**Crystals that contain yttrium screened for a target band gap**

One candidate at a time, PBEsol calculations in SIESTA 5.4.2 are used to find which of 10 crystals that contain yttrium reaches a band gap of 2.195 eV, to within 0.100 eV. The mean atomic mass, already known, is listed for each candidate:

```
candidate,structure,mean atomic mass (u)
Y2Sc2In3N7,Imm2,51
YAl2N3,Cmc2_1,31
NaYS2,R-3m,44
YMnSi,P4/nmm,57
Y3Al4InO12,R3,34
YScGaN3,P3m1,41
Y2TaNbO8,P2,48
YVCoAu,Amm2,99
YHfN2,R-3m,74
YNbO4,P-4m2,41
```

For crystals that contain yttrium, a higher mean atomic mass has mostly been found together with a smaller band gap in earlier results. The next candidate was selected on this basis. YScGaN3 is calculated first: 0.698 eV. To raise the value, YAl2N3 is calculated (mean atomic mass 31 u, lower): 2.154 eV. With this result the search ends, since this crystal is the one being looked for.